Among 13 crystals of space group Pc, we look for one with a mean nearest-neighbour distance within 0.030 Å of 2.468 Å. Calculations with MACE-MPA-0 in MACE are run for one candidate at a time.

For all candidates, the mean atomic mass is known in advance:

```
candidate  mean atomic mass (u)
ZrHfS4                     66.3
ZrHfSe4                    97.6
Li2ZnSnS4                  40.8
TiNbO4                     34.1
HfWO4                      71.1
ZrTiO4                     33.8
HfTiSe4                    90.4
SnSeS                      76.6
Ti2SiGe3                   57.0
Zn2SiGeN4                  35.9
ZrHfO4                     55.6
SnSiO4                     35.1
Si3Ge3Sn2                  67.4
```

In crystals of space group Pc, as earlier results show, the mean nearest-neighbour distance is mostly larger where the mean atomic mass is higher. This points to which candidate to take.

Our first choice is Li2ZnSnS4, and its mean nearest-neighbour distance is 2.389 Å. The result is below the target. We therefore turn to a crystal with a higher mean atomic mass, namely ZrHfO4 (55.6 u), and obtain 2.094 Å. With ZrHfO4, the value moved away from the target instead of towards it. This shows that the mean atomic mass does not settle the matter alone, and the search continues. To bring the value up, we pick a crystal whose mean atomic mass is higher: SnSeS, at 76.6 u. The result is 2.477 Å. This crystal meets the target of 2.468 Å within the tolerance, so it is the one we wanted.